Finding the biaxial strain in the (001) plane that gives SiSn3C4 (P-43m) a wanted volume per atom

The aim is to find the biaxial strain in the (001) plane at which SiSn3C4 (P-43m) has a volume per atom of 14.929 Å³, to within 0.020 Å³. Runs are made with SevenNet-l3i5 in SevenNet. Only the following settings can be run: -1.6, -0.8, 0, +0.8 and +1.6 %.

Run 1 is at 0 %. It gives 14.714 Å³.

Current value: too low. Because stretching a crystal usually gives it more volume, the search moves toward +1.6 %. Result: 14.930 Å³. Since this lies within the tolerance, the setting is accepted and the search ends.